Among 10 crystals of space group Cmmm, we look for one whose formation energy comes to -0.99 eV/atom, with a tolerance of 0.09 eV/atom. We compute the formation energy candidate by candidate, using PBEsol in the unnamed plane-wave code.

The following table shows the mean nearest-neighbour distance of the candidates, which earlier calculations provide.

```
candidate	mean nearest-neighbour distance (Å)
LaPdPt4	2.748
Cd2SnPbS4	2.783
Al3Pt5	2.599
NbVO4	1.969
TiNbMn2O8	1.917
TaAsO4	2.001
Ta3NbC4	2.214
ZrHf2N	2.218
Ta2CuRu	2.735
Al7Ru	2.726
```

For crystals of space group Cmmm, earlier results link a larger mean nearest-neighbour distance to a higher formation energy in most cases, and this guides the choice.

Our first calculation treats NbVO4 and gives a formation energy of -2.54 eV/atom.

With the result below the target, we turn to a larger mean nearest-neighbour distance. The candidate Al3Pt5 has a mean nearest-neighbour distance of 2.599 Å and gives -0.92 eV/atom.

The result falls within the tolerance, so this is the crystal the search is after.